### Screening films with (010) faces for a target work function

Using GPAW with LDA, the workflow calculates the work function of 11 films with (010) faces one by one until it finds a value of 5.596 eV, within 0.080 eV. As a starting point, the workflow draws on earlier calculations of the mean nearest-neighbour distance, listed here for every candidate.

| candidate | crystal structure | film | mean nearest-neighbour distance (Å) |
|---|---|---|---|
| Ni2SiGe(010) | P2_1/m | 10.1 Å | 2.250 |
| W3Si4Ge2(010) | C2/m | 4.6 Å | 2.524 |
| CaHfPt2(010) | Amm2 | 10.1 Å | 2.688 |
| Si4GeC(010) | Imm2 | 3.6 Å | 2.192 |
| Pt2TeSeS2(010) | Cm | 5.6 Å | 2.377 |
| Pt3Se4S2(010) | Cm | 5.6 Å | 2.366 |
| Ga2InAs3(010) | Imm2 | 6.1 Å | 2.464 |
| Nb2S5(010) | Pmmn | 7.5 Å | 2.263 |
| HfTiGe2(010) | Amm2 | 3.8 Å | 2.645 |
| TaNbN2(010) | Imm2 | 8.6 Å | 2.094 |
| Na3Pb2(010) | Cmmm | 5.3 Å | 3.169 |

For films with (010) faces, a larger mean nearest-neighbour distance has mostly been found together with a smaller work function in earlier results. The search uses this to decide which candidate to calculate next.

1. Beginning with W3Si4Ge2(010), the workflow obtains a work function of 4.920 eV.
2. This is too low, so the next candidate should have a smaller mean nearest-neighbour distance. The choice is Nb2S5(010), whose mean nearest-neighbour distance is 2.263 Å, and it gives 5.684 eV.
3. This is too high, so the next candidate should have a larger mean nearest-neighbour distance. The choice is Pt3Se4S2(010), whose mean nearest-neighbour distance is 2.366 Å, and it gives 5.651 eV.

Since the result lies within the tolerance around the target of 5.596 eV, this crystal is the one sought, and the search is complete.